Searching over thickness of a film with (001) faces for a target work function in TiSi2 (Fddd)

Our question: at what thickness of a film with (001) faces does the work function of TiSi2 (Fddd) reach 3.77 eV, within 0.01 eV? We answer it with PBEsol calculations in VASP 6.6.1. We can only run the calculation at a fixed set of settings. These are 6.4, 8.5, 10.6 and 12.7 Å.

Run one, at 6.4 Å, gives 3.85 eV.

We started at the extreme setting. The value was too high. So we can only move in one direction, and 10.6 Å comes next. It gives 3.75 eV.

The target lies between the results at 6.4 Å and 10.6 Å. So we try 8.5 Å, which lies between them. It gives 3.77 eV.

The result lies within the tolerance. The search is over after three runs.

Below, each run appears once, in the order in which it was made.

| thickness (Å) | work function (eV) |
|---|---|
| 6.4 | 3.85 |
| 10.6 | 3.75 |
| 8.5 | 3.77 |